# Crystals that contain phosphorus screened by bulk modulus

The search covers 8 crystals that contain phosphorus. Goal: a bulk modulus of 68.49 GPa, within 1.00 GPa. Each candidate is run separately with MACE-MPA-0+D3(BJ) in MACE. Below, the formation energy of each candidate, taken from earlier calculations.

| candidate | structure | formation energy (eV/atom) |
|---|---|---|
| In6SbAsP4 | Cm | −0.151 |
| Al2GaIn4P7 | R3m | −0.294 |
| Al4SbAsP2 | R3m | −0.375 |
| Ga4InP5 | R3m | −0.341 |
| Al4AsP3 | Amm2 | −0.541 |
| In2AsP | R3m | −0.176 |
| Al5As3P2 | R3m | −0.480 |
| Al4GaSb4P | R3m | −0.137 |

Among crystals that contain phosphorus, those with a higher formation energy mostly have a lower bulk modulus, according to earlier results. The choice follows that.

First up: Al4AsP3. Result: 100.06 GPa.

The last result is above the target, so the search moves to a higher formation energy. In2AsP, with −0.176 eV/atom, gives 64.90 GPa.

Below target, so Al2GaIn4P7 is chosen for its lower formation energy of −0.294 eV/atom. It yields 81.63 GPa.

No match was found. Given the rule that guided the search and the values found so far, the formation energy of the wanted crystal should fall between −0.294 eV/atom and −0.176 eV/atom. Every untried candidate lies outside that range. The nearest value came from In2AsP, at 64.90 GPa.